### Control of the share of P replaced by As to set the volume per atom of MgGeP2 (I-42d)

For MgGeP2 (I-42d), the share of P replaced by As required for a volume per atom of 22.812 Å³ within 0.100 Å³ is located by successive PBEsol runs in the unnamed code. Calculations are available only at the following settings: 0, 25, 50, 75 and 100 %.

The search starts at 0 %, giving 21.937 Å³. With the first result, obtained at the end of the range, lying below the target, the remaining candidates all lie on one side. 25 % follows and yields 22.560 Å³. The last step moved toward the target but not far enough. The next run, at 75 %, gives 23.895 Å³. The target lies between the results at 25 % and 75 %. So the next run is at 50 %, between them. It gives 23.205 Å³. No setting meets the tolerance. The target of 22.812 Å³ lies between the results for 25 % and 50 %, which are neighbouring settings, but neither result is close enough. The closest is 25 %, at 22.560 Å³. Linear interpolation between the two places the target at about 35 %.